We search 12 crystals that contain tin for an effective hole mass of 0.935 mₑ, with a tolerance of 0.050 mₑ. Candidates are calculated one by one using rVV10 in VASP 6.6.1. Previous calculations provide the band gap of each candidate. The table lists them.

| candidate | structure | band gap (eV) |
|---|---|---|
| SiGe4SnN8 | R3m | 1.018 |
| GeSnBi2Sb2S8 | R3m | 0.564 |
| Ge4Sn2Pb2SeS7 | Cm | 0.962 |
| ScGeSnSbSe5 | P3m1 | 0.510 |
| ZnSn3O4 | P4mm | 1.231 |
| Ge6Sn2TeSe6S | Cm | 0.695 |
| MgGeSn2O4 | Pm | 1.005 |
| GeSnS2 | Pmc2_1 | 1.018 |
| HfSnN2F2 | P-4m2 | 1.374 |
| PtSn2Se3S3 | Cm | 0.510 |
| Ge7SnSe7S | Pm | 0.704 |
| GeSnF4 | P2_1 | 3.688 |

Within crystals that contain tin, earlier results show that the effective hole mass is mostly larger when the band gap is larger. Candidates are chosen with this in mind.

Starting with MgGeSn2O4, we get 1.170 mₑ. The value is too high. Ge7SnSe7S, with a smaller band gap of 0.704 eV, comes next and gives 0.437 mₑ. Drawing a straight line through the last two results gives a band gap of about 0.908 eV for the target. Next, then, is Ge4Sn2Pb2SeS7 (0.962 eV), with 0.685 mₑ. This search ends after three runs with no match for the target of 0.935 mₑ. By the search rule, the band gap of the wanted crystal should lie between 0.962 eV and 1.005 eV. No candidate left on the list has a band gap there. The best result so far was that of MgGeSn2O4, at 1.170 mₑ.